This section searches 15 crystals that contain zirconium for a band gap of 1.96 eV within 0.10 eV, calculating one candidate at a time with PBE in CP2K.

Known values of the mean atomic mass for the candidates are as follows.

```
candidate     structure  mean atomic mass (u)
Zr2TeS3              C2                 67.70
Zr2NiPdSn2        P-4m2                 97.50
ZrTaCu             I4mm                111.91
ZrTiO4             C2/m                 33.85
ZrSi2Ge2SnN8         Pm                 37.39
Zr4Hf3Pb           Pmm2                138.45
Zr4PtSi3             Pm                 80.53
ZrPbSeO2           P4mm                 81.88
ZrHf4Pb5O15        Cmm2                 83.25
ZrTi3O8              Pm                 30.23
NaZr2BiO6        P4/mmm                 51.04
ZrCu2WO6            R-3                 49.81
ZrHfO4           I4_1md                 55.62
Zr3Fe4Sb2         P-62m                 82.29
ZrHfTi2Mo8         P3m1                 94.42
```

In earlier results for crystals that contain zirconium, the mean atomic mass and the band gap mostly move in opposite directions, a higher mean atomic mass corresponding to a smaller band gap. This trend directs the search. For Zr3Fe4Sb2, the first candidate, the calculation gives 0.00 eV. Being below the target, the result points to a crystal with a lower mean atomic mass. For ZrTiO4, with 33.85 u, the calculation gives 2.68 eV. The last two results, connected by a straight line, point to a mean atomic mass of about 46.86 u. The next candidate is therefore ZrCu2WO6, whose mean atomic mass of 49.81 u is closest. Its result is 0.48 eV. A straight line through the last two results places the target at a mean atomic mass of about 39.07 u. Of the remaining candidates, ZrSi2Ge2SnN8 comes nearest (37.39 u), and it gives 1.90 eV. The crystal thus meets the target of 1.96 eV, and no further candidate is examined.